## Looking through crystals of space group I4/mmm that contain phosphorus for a given density of states near the Fermi level

We're looking among 9 crystals of space group I4/mmm that contain phosphorus for one with a density of states near the Fermi level of 0.78 states/eV per atom, give or take 0.02 states/eV per atom. Each candidate is calculated with PBE in SIESTA 5.4.2, one after the other.

The mean atomic mass of every candidate is known in advance, so here it is.

<table>
<tr><th>candidate</th><th>mean atomic mass (u)</th></tr>
<tr><td>SrFe2P2</td><td>52.25</td></tr>
<tr><td>CaCo2P2</td><td>43.98</td></tr>
<tr><td>BaNi2P2</td><td>63.33</td></tr>
<tr><td>SrCo2P2</td><td>53.49</td></tr>
<tr><td>CaFe2P2</td><td>42.74</td></tr>
<tr><td>Si2P2O</td><td>26.82</td></tr>
<tr><td>InCd2PO2</td><td>67.10</td></tr>
<tr><td>TaNb2P3</td><td>76.61</td></tr>
<tr><td>LiCu2P2</td><td>39.20</td></tr>
</table>

For crystals of space group I4/mmm that contain phosphorus, the mean atomic mass and the density of states near the Fermi level have mostly risen together in earlier results: a higher mean atomic mass, a higher density of states near the Fermi level. That tells us where to look next.

First we calculate CaFe2P2. The result is 0.43 states/eV per atom. Since that's too low, we look for a higher mean atomic mass. For InCd2PO2 the mean atomic mass is 67.10 u, and the result is 0.15 states/eV per atom. The rule of thumb doesn't hold for InCd2PO2: the result got further from the target, so other things matter besides the mean atomic mass. Since that's too low, we look for a higher mean atomic mass. For TaNb2P3 the mean atomic mass is 76.61 u, and the result is 0.77 states/eV per atom. That is within the tolerance, so this crystal is the one we were looking for, found after three runs.